Among 13 crystals that contain iron, one with a density of states near the Fermi level of 0.339 states/eV per atom (within 0.030 states/eV per atom) is sought. Candidates are calculated one after the other with PBEsol in GPAW.

Values of mean nearest-neighbour distance known from earlier calculations are listed below for each candidate:

| candidate | structure | mean nearest-neighbour distance (Å) |
|---|---|---|
| FePtB2 | Amm2 | 2.0158 |
| Fe3RuPb4 | R3 | 2.6347 |
| AlFe | CsCl type | 2.4729 |
| VFeAs2 | P-3m1 | 2.4077 |
| Fe3Co2Ni3 | P-4m2 | 2.4519 |
| Fe6PdPt | P4/mmm | 2.6016 |
| Fe2SnPbO6 | Fm-3m | 2.0643 |
| FeCoB2 | Pmc2_1 | 1.9530 |
| NbFeSn2O6 | P4/mmm | 2.0755 |
| FeNiB2 | Pmc2_1 | 1.9534 |
| Fe2SbTe | P-6m2 | 2.5348 |
| FeNi | WC type | 2.4799 |
| CrFeBi2 | P-3m1 | 2.7206 |

Since earlier results for crystals that contain iron show that a higher density of states near the Fermi level is mostly found together with a larger mean nearest-neighbour distance, the candidates were chosen accordingly.

A first calculation for Fe2SbTe yields 0.769 states/eV per atom. This is too high, so a crystal with a smaller mean nearest-neighbour distance is taken next: NbFeSn2O6, with a mean nearest-neighbour distance of 2.0755 Å. It gives 0.336 states/eV per atom. This crystal is thus the one that was sought, found after two runs.